Screening crystals of three elements by band gap

To find a crystal with a band gap of 1.39 eV (within 0.04 eV) among 9 crystals of three elements, I ran HSE03 calculations in VASP, one candidate after another. I should mention that the crystal structures were relaxed beforehand with PBE+D3(BJ), not with the method used here. The mean atomic mass of each candidate, which was already available, is shown in the table that follows.

| candidate | mean atomic mass (u) |
|---|---|
| CdSnS3 (R-3) | 65.5 |
| LuYCl6 (C2) | 59.6 |
| ZrHfSe4 (P2_1/m) | 97.6 |
| BiSbTe3 (P2_1/m) | 142.7 |
| Sn2SeS3 (Pmc2_1) | 68.8 |
| ZnSn2O3 (P2_1/m) | 58.5 |
| HfTiS4 (P-3m1) | 59.1 |
| MoSeS (P-3m1) | 69.0 |
| BiSbTe3 (C2/m) | 142.7 |

Earlier results for crystals of three elements show that those with a higher mean atomic mass mostly have a smaller band gap, and I used that to guide the choice.

MoSeS was calculated first and gave a band gap of 0.93 eV.

Since the result is below the target, I picked HfTiS4, whose mean atomic mass is lower, at 59.1 u. It came out at 0.69 eV.

The value for HfTiS4 moved away from the target rather than towards it, a sign that the mean atomic mass alone doesn't decide things. With the result too low, I turned to ZnSn2O3, which has a lower mean atomic mass (58.5 u), and obtained 1.41 eV.

So this is the crystal in question, and the search ended after three runs.